**The band gap of crystals that contain selenium: a screening for a target value**

Which of 10 crystals that contain selenium has a band gap of 0.79 eV, within 0.05 eV? Calculations with r2SCAN+D3(BJ) in VASP are run for one candidate at a time. All calculations start from structures that had been relaxed with PBE+D3(BJ).

The candidates and their known mean atomic masses are listed below.

| candidate | structure | mean atomic mass (u) |
|---|---|---|
| GaInSeS | Cm | 74 |
| Bi2Sb2Te5Se | R3m | 138 |
| ZnSe | wurtzite | 72 |
| Bi2Sb2TeSe3S2 | Pm | 109 |
| GaInSe2 | P-6m2 | 86 |
| Al2AsPSe4S4 | P-4 | 50 |
| Sb4Se3S3 | Pmc2_1 | 82 |
| In2SeS | Cm | 85 |
| Sb2As2Te5Se | Pm | 111 |
| CdPbTeSe | R3m | 132 |

For crystals that contain selenium, the band gap has mostly decreased as the mean atomic mass increased in earlier results. The choice of the next candidate follows this pattern.

The calculation begins with Al2AsPSe4S4 and yields 1.54 eV.

This result is too high. A crystal with a higher mean atomic mass is taken next. This is GaInSe2, with a mean atomic mass of 86 u, and it gives 0.90 eV.

The result is above the target. Moving to a higher mean atomic mass leads to Bi2Sb2TeSe3S2, whose mean atomic mass is 109 u. The calculation gives 0.27 eV.

The search ends without a match. The results so far and the rule that guided the search put the mean atomic mass of the wanted crystal between 86 u and 109 u. None of the untried candidates falls in that range. The closest result was that of GaInSe2, at 0.90 eV.